We looked for the share of Pb replaced by Hg that brings the density of PbTe (rock salt) to 7.79 g/cm³, with a tolerance of 0.08 g/cm³, using PET-OMat-S in UPET 0.3.1. The calculations could be done at 0, 25, 50, 75 and 100 % only.

At 50 %, the result is 8.46 g/cm³. This is higher than we want, and we need a second point to see which way to go. At 100 % we get 9.37 g/cm³. We went in the wrong direction there. Switching to the other side, at 25 %, gives 8.13 g/cm³. Drawing a straight line through the last two results puts the target near 4 %, so we ran the closest available setting, 0 %, and got 7.83 g/cm³. This is close enough to 7.79 g/cm³, and we are done after four runs.